## Finding the pressure that gives NbWO5 (I4mm) a chosen lattice parameter c

Our goal: tune the pressure until the lattice parameter c of NbWO5 (I4mm) comes to 9.36 Å, to within 0.02 Å. Each run is an r2SCAN calculation done in the unnamed plane-wave code. The settings we can run are 0, 2, 4, 6 and 8 GPa, and those are the only ones available to us.

We begin at 6 GPa, which gives 9.03 Å.

The value so far is too low. We know that pressure usually shortens the lattice parameters, so the next setting should be on the side this points to. That is 2 GPa, and it gives 9.24 Å.

From the last two runs, a linear estimate says about -0.3 GPa. We go to 0 GPa, as close as we can get, and the result is 9.35 Å.

This is close enough to 9.36 Å, and we can stop after three runs.